The question considered here is at which pressure the density of YAlO3 (cubic perovskite) reaches 5.848 g/cm³, to within 0.020 g/cm³. It is answered by calculations with LDA in GPAW. Calculations can be performed only at the following settings: 0, 5, 10 and 15 GPa.

A first calculation at 0 GPa yields 5.610 g/cm³.

At this stage the result is too low. It is known that pressure raises the density, and the search therefore moves to 10 GPa, where the value is 5.837 g/cm³.

The result is thus close enough to the target, and the search is complete after two runs.